Adjusting biaxial strain in the (0001) plane to set the mean nearest-neighbour distance of TiCd2SnO6 (R3)

Calculations with PET-MAD-S 1.6 in UPET 0.3.1 were used to find the biaxial strain in the (0001) plane at which the mean nearest-neighbour distance of TiCd2SnO6 (R3) came to 2.034 Å, to within 0.001 Å. Runs were available for -1.6, -0.8, 0, +0.8 and +1.6 %, and only for these.

The run at 0 % came first and yielded 2.022 Å. +0.8 % was run next and gave 2.028 Å. It lay on the side indicated by physics, since stretching a crystal usually moves its atoms apart and the value so far had been too low. The straight line through the last two points crossed the target at about +1.60 %. At +1.6 %, the nearest setting, the result was 2.034 Å. The result lay within the tolerance of the target, so no further runs were made.

All runs are collected in the table below, in the sequence in which they were performed.

| strain (%) | mean nearest-neighbour distance (Å) |
|---|---|
| 0 | 2.022 |
| 0.8 | 2.028 |
| 1.6 | 2.034 |